# A target volume per atom among crystals of space group Pmm2 that contain nickel

Which of 8 crystals of space group Pmm2 that contain nickel has a volume per atom of 11.24 Å³, within 0.20 Å³? We calculate the volume per atom for one candidate at a time with vdW-DF-C09 in SIESTA 5.4.2.

The mean atomic mass of every candidate is known in advance. It is listed below.

```
candidate	mean atomic mass (u)
In2NiCuAg4	97.9
Co2NiAg	71.1
Co2NiPd	70.7
FeCoNiPt	92.1
Co2NiCu	60.0
Nb3AlNiMo3	81.5
Zn3Ni3Ge2	64.7
Co2NiIr	92.2
```

For crystals of space group Pmm2 that contain nickel, earlier results show that a higher mean atomic mass mostly goes with a larger volume per atom. This guides the choice.

Nb3AlNiMo3 is tried first. Its volume per atom is 15.53 Å³.

This lies above the target. We move to a lower mean atomic mass and pick Co2NiCu (60.0 u). It gives 10.67 Å³.

A straight line through the last two results puts the target at a mean atomic mass of about 62.5 u. The closest remaining candidate is Zn3Ni3Ge2, at 64.7 u. It gives 12.77 Å³.

No crystal was found. Judging by the results and the search rule, the wanted mean atomic mass lies between 60.0 u and 64.7 u. Every untried candidate falls outside this window. The nearest value came from Co2NiCu, with 10.67 Å³.